**Finding a crystal with a chosen maximum zone-centre phonon frequency without LO shift among crystals of space group P-3m1**

The maximum zone-centre phonon frequency without LO shift of 16 crystals of space group P-3m1 is to be calculated with rigid-ion Morse in LAMMPS 22 Jul 2025, one candidate at a time, until one meets 505 cm⁻¹ within 20 cm⁻¹. Earlier calculations provide the mean nearest-neighbour distance for every candidate, as summarised below.

```
candidate     mean nearest-neighbour distance (Å)
BaSr2MgSn2O8                                2.057
SnSiO4                                      1.732
Ba2CaSn3O9                                  2.210
BaSr2Sn3O9                                  2.208
BaSr2Zr3O9                                  2.252
Ba3Zr2SnO9                                  2.250
Sr3Ti2SnO9                                  2.129
Gd2O3                                       2.312
Sc2O3                                       2.117
BaSr2Ti3O9                                  2.134
MgCu2SiO4                                   1.848
TiSiO4                                      1.675
Sr2Li2Mg2O5                                 2.211
Ba2MgO3                                     2.492
Ba2SrO3                                     2.670
Ba3ZrSn2O9                                  2.237
```

For crystals of space group P-3m1, earlier results indicate that the maximum zone-centre phonon frequency without LO shift is mostly lower where the mean nearest-neighbour distance is larger, and the search made use of this.

The first candidate is Sr2Li2Mg2O5, whose maximum zone-centre phonon frequency without LO shift comes out as 730 cm⁻¹.

The value exceeds the target, so the next candidate has a larger mean nearest-neighbour distance. This is Ba2MgO3, with 2.492 Å, and it gives 518 cm⁻¹.

After two runs, Ba2MgO3 gives 518 cm⁻¹, which meets the target of 505 cm⁻¹.